We have been working through 10 crystals of space group R-3m to find one with a minimum direct gap of 1.821 eV, within 0.080 eV, by calculating the minimum direct gap of each candidate in turn with AM05 in VASP 6.6.1. All calculations start from structures that had previously been relaxed with PBEsol. The mean atomic mass of every candidate is already known and is listed in the table below.

```
candidate   mean atomic mass (u)
Pb7Se3S4                  129.68
Ba2HgB2O6                  53.90
ScGaN2                     35.67
GaAgO2                     52.40
Mg3Zn2O5                   28.37
Si5GeN8                    23.22
ScInN2                     46.95
Sr2IN                      79.04
CsTe2O6                    53.79
Ba2Ga2HgO6                 64.61
```

Earlier results for crystals of space group R-3m show that those with a higher mean atomic mass mostly have a smaller minimum direct gap, and this was used to guide the choice of candidates.

1. The first candidate was Si5GeN8, whose minimum direct gap came out as 2.369 eV.
2. With the value above the target, we moved to GaAgO2, whose mean atomic mass of 52.40 u is higher, and found 1.875 eV.

That matches the target of 1.821 eV, and the search was complete.